## MnCo3 (P4/mmm): biaxial strain in the (001) plane needed for a chosen strain normal to the plane

For MnCo3 (P4/mmm), the biaxial strain in the (001) plane is varied until the strain normal to the plane is 1.65 % within 0.30 %. Each run is an MEAM calculation in LAMMPS 22 Jul 2025. Calculations are available at -2, -1, +1 and +2 % and at no other settings.

First run at -2 % gives 3.93 %. Current result too high, and a crystal that is stretched in a plane usually gets thinner across it, so the search moves to +1 %. Result: -1.61 %. A straight line through the last two runs reaches the target at about -0.8 %. The nearest available setting is -1 %, which gives 1.83 %. Close enough to 1.65 %, and the search stops here.